### Finding the thickness of a film with (11-20) faces at which CoAg (R-3m) reaches a given surface energy

CoAg (R-3m): which thickness of a film with (11-20) faces gives a surface energy of 1.337 J/m², to within 0.004 J/m²? Calculations with EAM in LAMMPS 22 Jul 2025 should answer this. The available settings are 4.1, 5.4, 6.8 and 8.1 Å. No runs are possible between or beyond them.

First run at 6.8 Å: 1.327 J/m². Result below target, direction not yet known. A further run at 5.4 Å gives 1.337 J/m². That meets the target of 1.337 J/m² within tolerance. No further runs needed.